## Tuning the elastic constant C11 of SiC (zinc blende) by pressure

Search for the pressure that brings the elastic constant C11 of SiC (zinc blende) to 385.09 GPa, within 2.00 GPa. The values are calculated with PET-OMAD-S in UPET. Runs can be made only at 0, 2, 4 and 8 GPa. Settings in between cannot be run.

The search begins at 8 GPa, with a result of 401.37 GPa.

A value that is too high at an end setting leaves one direction open. The search takes that direction. 4 GPa gives 385.98 GPa.

The tolerance is met. The search stops here.